Calculations with PBEsol in Quantum ESPRESSO were used to find the biaxial strain in the (0001) plane that brings the mean nearest-neighbour distance of Zn3TlAs2P (P-6m2) to 2.4705 Å within 0.0010 Å. The computed settings are restricted to -1, -0.5, 0, +0.5 and +1 %.

The initial calculation at 0 % yields 2.4819 Å.

The value obtained so far is too high, and stretching a crystal usually moves its atoms apart. The search therefore moved to -0.5 %, where the result is 2.4758 Å.

The last two results, connected by a straight line, meet the target at about -0.93 %. At -1 %, the closest available setting, the result is 2.4705 Å.

The result agrees with the target of 2.4705 Å within the tolerance, so no further runs were made.